Which of 14 crystals that contain phosphorus has a volume per atom of 21.981 Å³, within 0.300 Å³? We calculate the volume per atom for one candidate at a time, with PBEsol in VASP. Each candidate's mean atomic mass is known in advance. It is listed below.

```
candidate      structure  mean atomic mass (u)
Al3In5P8            C2/m                 56.43
LiZnPS4              I-4                 33.08
Si3P2N2           P2_1/m                 24.89
AlGa2AsP4          P-4m2                 45.66
Al4Ga3As5P2           Cm                 53.83
Ga2InP3           P6_3mc                 57.86
AlInAsP           Pmn2_1                 61.92
In4As3P             Pmm2                 89.38
AlGaAsP             P3m1                 50.65
EuZn2BiP            P3m1                104.53
BaZn2P2           I4/mmm                 66.01
Sr4Bi3Sb4P          I4mm                124.62
AlGa2In2As2P3         Cm                 63.88
Al5SbAs5P             Cm                 55.19
```

The mean atomic mass helps us here. In earlier results for crystals that contain phosphorus, crystals with a higher mean atomic mass mostly also had a larger volume per atom.

1. The first candidate is Al5SbAs5P. Its volume per atom comes out as 23.416 Å³.
2. This lies above the target. So we move to a lower mean atomic mass. AlGa2AsP4 has 45.66 u and gives 21.252 Å³.
3. The straight line through the last two results reaches the target at a mean atomic mass of about 48.87 u, and AlGaAsP (50.65 u) is closest among those left. It gives 21.501 Å³.
4. Too low. We need a higher mean atomic mass, so we take Al4Ga3As5P2 (53.83 u). It gives 22.065 Å³.

The result is close enough to 21.981 Å³, and the search stops here.